## ZnTe (zinc blende): adjusting share of Zn replaced by Be to reach a required maximum zone-centre vibration frequency

At which share of Zn replaced by Be does the maximum zone-centre vibration frequency of ZnTe (zinc blende) reach 491 cm⁻¹, within 6 cm⁻¹? This is answered by calculations with PET-OMAD-S in UPET. The admissible settings are 0, 25, 50, 75 and 100 %, and no values between them are computed.

A first calculation at 100 % gives 543 cm⁻¹. An extreme setting was used first, and the value it produced is above the target. Because no setting lies further out, the search proceeds inward to 75 %, which gives 505 cm⁻¹.

Since the last step did not go far enough, the search proceeds to 50 %, where the result is 474 cm⁻¹. No setting meets the target. The target of 491 cm⁻¹ lies between the results for 50 % and 75 %, which are neighbouring settings, but neither result is within the tolerance. The closest is 75 %, with 505 cm⁻¹. A straight line between the two results reaches 491 cm⁻¹ at about 64 %.